Which of the crystals of space group R-3m has the wanted effective hole mass

We look for a crystal with an effective hole mass of 0.66 mₑ, allowing 0.03 mₑ. There are 8 candidates, all crystals of space group R-3m. The calculations use LDA+U in VASP, one candidate at a time. The structures come from an earlier relaxation with r2SCAN. The table below gives the minimum direct gap for each candidate. The values come from earlier calculations.

| candidate | minimum direct gap (eV) |
|---|---|
| TaAgN2 | 1.12 |
| HfTiO4 | 2.41 |
| TaCuN2 | 1.18 |
| LiTaN2 | 1.79 |
| HfSiO4 | 1.57 |
| HfSnO4 | 2.70 |
| MgZnO2 | 2.75 |
| ZrHfO4 | 3.52 |

Earlier results for crystals of space group R-3m show that a larger minimum direct gap mostly goes with a larger effective hole mass. We use this to choose.

1. We begin with TaCuN2 and get 0.30 mₑ.
2. The result is below the target. We pick a crystal with a larger minimum direct gap. This is HfTiO4, at 2.41 eV. It gives 0.66 mₑ.

This crystal fits. The search stops here.